### Searching crystals that contain arsenic for a set mean nearest-neighbour distance

Among 12 crystals that contain arsenic, the aim was a mean nearest-neighbour distance of 2.457 Å to within 0.010 Å. Each candidate was calculated in turn with revTPSS in VASP.

Below is the mean atomic mass of each candidate, which was known before the search.

\begin{tabular}{lr}
\hline
candidate & mean atomic mass (u) \\
\hline
CaZn2As2 (P-3m1) & 64.14 \\
As2O3 (P-3m1) & 39.57 \\
Al3BAs4 (P-43m) & 48.93 \\
AlIn2As3 (I-4m2) & 80.23 \\
BeGeAs2 (R3m) & 57.87 \\
Nb4Fe4Sb3As (P-43m) & 86.27 \\
In2SbAs (P-4m2) & 106.58 \\
GaIn2SbAs2 (Imm2) & 95.16 \\
Ga2SbAs (P-4m2) & 84.03 \\
Fe3As (Cu3Au type) & 60.61 \\
Ga4SbAs5 (I-4) & 77.53 \\
TaAs (WC type) & 127.94 \\
\hline
\end{tabular}

In earlier results for crystals that contain arsenic, the mean nearest-neighbour distance was mostly larger when the mean atomic mass was higher. The candidates were chosen with this in mind.

We started with In2SbAs, which gave 2.714 Å. The result was above the target, so CaZn2As2 came next, at a lower mean atomic mass of 64.14 u. It gave 2.607 Å. This was too high, so the next candidate had a lower mean atomic mass: As2O3, at 39.57 u. It gave 2.115 Å. Following a straight line through the last two points to a mean atomic mass of about 56.65 u, we chose BeGeAs2 (57.87 u). The result was 2.308 Å. Too low: the next choice was Fe3As, whose mean atomic mass was higher at 60.61 u. The result was 2.580 Å. The search closed after five runs without a result. Judged by the values obtained and the rule guiding the search, the mean atomic mass sought lay between 57.87 u and 60.61 u. None of the candidates not yet computed fell within those limits. The closest value was 2.580 Å, for Fe3As.